The target was a band gap of 7.021 eV, within 0.100 eV, among 11 crystals of space group C2/c. Calculations used LDA in CP2K, one candidate at a time. Known values of the mean atomic mass for the candidates were as follows.

```
candidate  mean atomic mass (u)
SiC                        20.0
SnO2                       50.2
CaTiSiO5                   24.5
CO2                        14.7
Ga2Ge2O7                   36.1
AgS                        70.0
SiGe                       50.4
CaGeSnO5                   38.9
BiSbN2F2                   66.1
Ni5Ge3                     63.9
Sb2Te3                    125.3
```

The search drew on earlier results for crystals of space group C2/c, in which a higher mean atomic mass mostly coincided with a smaller band gap. First, CaGeSnO5 was calculated. Its band gap came out as 2.929 eV. Below target, so the search moved to a lower mean atomic mass: CO2 (14.7 u) gave 6.963 eV. This crystal met the target, so the search stopped here.